Using PBEsol in GPAW, we vary the biaxial strain in its plane for MoS2 (single layer) until its ionisation energy comes to 5.770 eV, within 0.010 eV. The set of possible settings is limited to 0, +1, +2 and +4 %.

We start at +1 % and obtain 5.970 eV.

This is too high, and one run does not tell us which way to go. A second run at +4 % gives 5.766 eV. That is within the tolerance, which ends the search after two runs.